Looking for the right shear modulus among crystals that contain lead

Among 12 crystals that contain lead, we calculate the shear modulus of one candidate at a time with SevenNet-0 in SevenNet, looking for one within 2 GPa of 50 GPa.

We can start from earlier results, which give the following values of mean nearest-neighbour distance for the candidates.

```
candidate	mean nearest-neighbour distance (Å)
Ca6SnPbO2 (Fm-3m)	2.631
Ba2Hf3PbO9 (P4/mmm)	2.262
BaSrPb2HF7 (Amm2)	2.488
AuSi2Pb2 (Aea2)	2.681
BaSrPbF6 (P3m1)	2.563
TiPbSeO2 (P4/mmm)	2.281
Ga2AuPb2 (Aea2)	2.838
ZnCu2PbS4 (I-42m)	2.362
Ge4Sn3Pb (Amm2)	2.689
Fe3Co3Pb2C2 (Pmmm)	2.116
BaZr2PbO6 (Pmm2)	2.207
BaSrPb2O6 (Cmmm)	2.300
```

For crystals that contain lead, earlier results show that mean nearest-neighbour distance and shear modulus tend to move in opposite directions: a larger mean nearest-neighbour distance mostly means a lower shear modulus. We use this to pick the next candidate.

BaZr2PbO6 goes first, and its shear modulus comes out at 62 GPa.

That is too high, so the next pick has a larger mean nearest-neighbour distance: BaSrPb2O6, at 2.300 Å. It gives 50 GPa.

This is the crystal we were looking for.